Finding the right biaxial strain in its plane for a chosen band gap in WMoO6 (single layer)

The aim is to find the biaxial strain in its plane that gives WMoO6 (single layer) a band gap of 1.6 eV, within 0.1 eV. This is worked out with a series of calculations using LDA in GPAW 26.7.0. The crystal structures were relaxed beforehand with r2SCAN, a different method from the one used for these values. Only -1, 0, +1 and +2 % are available as settings for the runs.

To begin with, a run at 0 % gives 1.2 eV.

That lies below the target. To see which way to go, a second run is made at +2 %, and it gives 1.6 eV.

That is close enough, and the search ends.